The question here is at which biaxial strain in the (11-20) plane the density of Si3Ge3N8 (P-6) reaches 4.067 g/cm³, within 0.006 g/cm³. Calculations with PBE in GPAW 26.7.0 are used to answer it. Only the settings 0, +0.8, +1.6 and +2.4 % were available for the runs.

Starting at 0 %, the calculation gives 4.189 g/cm³. It is known that stretching a crystal usually lowers its density. With the present value too high, the next run therefore uses +0.8 %, which yields 4.148 g/cm³.

A straight line through the last two runs reaches the target at about +2.38 %. The nearest available setting is +2.4 %, and it gives 4.071 g/cm³. Since this result is close enough to the target of 4.067 g/cm³, the search ends.